The aim is to find the strain along [1-100] under uniaxial stress at which ZnS (P6_3mc) reaches a mean nearest-neighbour distance of 2.3342 Å, to within 0.0009 Å. We use Stillinger-Weber calculations, run in LAMMPS 22 Jul 2025. The settings we can compute are limited to -3, -2, -1 and 0 %.

We start at 0 %, which gives 2.3408 Å. With the value too high at this point, the physics helps: stretching a crystal usually moves its atoms apart. Following that, the next setting is -2 %, which gave 2.3284 Å.

A straight line through the last two runs reaches the target at about -1.1 %. The nearest available setting is -1 %, which gives 2.3342 Å. This is close enough to the target of 2.3342 Å, and the search ends after three runs.